Target: a Fermi velocity of 2.887 ×10⁵ m/s, within 0.002 ×10⁵ m/s, for Y (hcp). Setting varied: pressure. Method: r2SCAN in GPAW. No setting other than 0, 2, 4 and 8 GPa can be run.

The search starts at 0 GPa, which gives 2.779 ×10⁵ m/s. An extreme setting was tried first and returned a value below the target. The search continues on the one side left, with 4 GPa, which gives 2.881 ×10⁵ m/s. Still short of the target after a step in the right direction. Going on to 8 GPa gives 2.887 ×10⁵ m/s. This matches the target within the tolerance. The search ends here, after three runs.